The question is which of 10 crystals of three elements has an effective electron mass of 0.329 mₑ, within 0.020 mₑ. The effective electron mass is calculated with PBEsol in GPAW, one candidate at a time. For each candidate the band gap is already known from earlier calculations, and these values are collected in the following table.

\begin{tabular}{lrr}
\hline
candidate & structure & band gap (eV) \\
\hline
Sc3InO6 & R3 & 3.94 \\
MgZnF4 & I4\_1md & 4.56 \\
InHO2 & Pa-3 & 1.69 \\
Ge5Te3S2 & Cm & 0.41 \\
KZnSb & P-6m2 & 0.51 \\
ZrNiGe & half-Heusler & 0.72 \\
Cs2GeF6 & Fm-3m & 6.24 \\
AlGeP & P3m1 & 0.62 \\
CsRbBr2 & P4/mmm & 4.10 \\
SrMgSe2 & P4/mmm & 0.91 \\
\hline
\end{tabular}

Earlier results for crystals of three elements point to a tendency for the effective electron mass to be larger when the band gap is larger, and the search makes use of this.

The first candidate is ZrNiGe, with a calculated effective electron mass of 0.654 mₑ. That is too high, so a crystal with a smaller band gap is chosen next: Ge5Te3S2, whose band gap is 0.41 eV. It gives 0.170 mₑ. As the result is too low, the search moves to a larger band gap and takes AlGeP (0.62 eV), which comes out at 0.340 mₑ. The result lies within the allowed deviation from the target, and this crystal ends the search.